In this exercise, we search 11 crystals that contain tellurium for one with a minimum direct gap of 3.80 eV, to within 0.10 eV. Each candidate is calculated separately with mBJ in VASP. Before these calculations, all structures were relaxed with PBEsol.

For every candidate, the mean atomic mass is known in advance. Here are the values:

```
candidate    structure  mean atomic mass (u)
Ge4SnTe5            Cm                   105
PbTe2O5         P2_1/c                    68
ZnBeTeSe          P3m1                    70
Rb2PtTe2          Immm                   124
MgTeO4            Cmcm                    36
Zn2TeSe          P-4m2                    84
Bi2Sb2Te5Se         Cm                   138
Cd4Te3Se           R3m                   114
Sr4Te3Se         Pm-3m                   102
GeTeO4            Cmmm                    44
ZnTe               R3m                    96
```

Earlier results for crystals that contain tellurium show that those with a higher mean atomic mass mostly have a smaller minimum direct gap. We use this to guide the choice. We start with ZnBeTeSe. Its minimum direct gap is 2.56 eV. That is too low, so the next candidate should have a lower mean atomic mass: MgTeO4, with 36 u. It gives 3.86 eV. That is close enough: MgTeO4 gives 3.86 eV. The search is finished after two runs.